The question is which biaxial strain in the (001) plane brings the strain normal to the plane of K2PtBr4 (P4/mmm) to 1.5 %, within 0.1 %. Calculations with LAK in VASP 6.6.1 answer it. Runs are available only at -2, -1, +1 and +2 %.

The first run, at +2 %, gives -1.3 %. The last result was too low. Given that a crystal that is stretched in a plane usually gets thinner across it, -1 % is chosen next. It yields 0.7 %.

By a linear estimate the target lies at about -2.2 %. The next run is at the nearest available setting, -2 %: 1.4 %. The target was 1.5 %. This result is within tolerance, and the search stops here.